**Tuning the uniaxial stress of ZnS (R3m) by strain along [0001] under uniaxial stress**

Runs with PET-OMat-S in UPET are used to pin down the strain along [0001] under uniaxial stress at which the uniaxial stress of ZnS (R3m) equals -1.025 GPa, to within 0.200 GPa. Only -1.5, -0.75, +0.75 and +1.5 % are on offer as run settings.

The first run, at +0.75 %, gives 0.895 GPa.

-1.5 % was chosen next because more stretching needs more tensile stress and the last value was too high. It comes out at -1.807 GPa.

By a linear estimate the target sits at about -0.85 %, so the next run is at the nearest available setting, -0.75 %. Result: -0.901 GPa.

This meets the target of -1.025 GPa to within the tolerance, and the search ends.